**Finding the strain along [001] under uniaxial stress for a target uniaxial stress in Si (diamond)**

The question is at which strain along [001] under uniaxial stress the uniaxial stress of Si (diamond) reaches 4.0 GPa, within 0.4 GPa. Calculations with PBE in CP2K 2026.2 answer it. The available settings are limited to -3, -1.5, +1.5 and +3 %.

We begin with a run at −3 %. This gives −3.6 GPa. The last value was too low. It is known that more stretching needs more tensile stress. We therefore try +1.5 %. With this setting the result is 1.9 GPa.

By a linear estimate, the target lies at about +3.2 %. We take the nearest available setting, +3 %. The result is 3.8 GPa. The result lies within the tolerance. The search took three runs in total.